# A prescribed volume per atom for MgZn3O4 (P3m1) and the biaxial strain in the (0001) plane required to reach it

Calculations with r2SCAN, performed with VASP, are used to establish at which biaxial strain in the (0001) plane the volume per atom of MgZn3O4 (P3m1) comes to 11.93 Å³ within 0.01 Å³. The settings open to calculation are restricted to -1, -0.5, 0, +0.5 and +1 %.

The search is begun at 0 %, where 11.86 Å³ is obtained.

The value obtained so far is too low. Since stretching a crystal usually gives it more volume, the next run is made at +0.5 %, which gives 11.92 Å³. The tolerance is thereby met, and no further runs are needed.